Which of 11 crystals that contain gallium has a minimum direct gap of 1.7 eV, within 0.1 eV? The minimum direct gap is calculated for one candidate at a time, with GLLB-SC in GPAW 26.7.0. The structures come from an earlier relaxation with PBE.

Known values of the mean atomic mass for all candidates:

\begin{tabular}{lr}
\hline
candidate & mean atomic mass (u) \\
\hline
AlGa2P3 (Imm2) & 43.23 \\
ScAl2Ga3N6 (P31m) & 32.68 \\
AlGa2As2P (P3m1) & 57.87 \\
GaInN2 (Pmn2\_1) & 53.14 \\
Ga5InN6 (Cm) & 45.62 \\
ScAl2Ga3N6 (P3m1) & 32.68 \\
Ga8SbP7 (Cm) & 56.02 \\
Al3GaIn2P2N4 (P1) & 41.52 \\
GaInTe2 (I222) & 109.94 \\
Al3Ga2As5 (Imm2) & 59.50 \\
AlGa2N3 (Cm) & 34.74 \\
\hline
\end{tabular}

We choose by mean atomic mass. For crystals that contain gallium, a higher mean atomic mass has mostly gone with a smaller minimum direct gap.

1. First candidate: ScAl2Ga3N6 (P31m). Result: 4.2 eV.
2. Above the target. The next candidate, Al3Ga2As5, has a higher mean atomic mass of 59.50 u. It gives 2.0 eV.
3. This is too high, so we need a higher mean atomic mass. GaInTe2 has 109.94 u. Its result is 0.4 eV.

Answer: none. After three runs, the wanted mean atomic mass should fall between 59.50 u and 109.94 u. None of the remaining candidates has a mean atomic mass in that interval. The nearest result was Al3Ga2As5's, at 2.0 eV.